The question is which of 9 crystals of space group R-3m has a density of 6.3 g/cm³, within 0.2 g/cm³. The density is calculated for one candidate at a time with r2SCAN in the unnamed plane-wave code. For each candidate, the mean atomic mass is known in advance:

| candidate | mean atomic mass (u) |
|---|---|
| Ti3C2 | 34 |
| MgIn2N2 | 56 |
| LaLuAs2 | 116 |
| C | 12 |
| Sr2SeO | 68 |
| Ba2SeS | 96 |
| Au | 197 |
| Ti | 48 |
| MgO2 | 19 |

Among crystals of space group R-3m, a higher mean atomic mass mostly goes with a higher density. This rule comes from earlier results. It is used to pick the next candidate.

The calculation for Ti3C2 comes first. Its density is 4.6 g/cm³.

A result that is too low calls for a higher mean atomic mass. The candidate MgIn2N2 has 56 u. It yields 6.4 g/cm³.

With this result the search is complete after two runs. This crystal is the answer.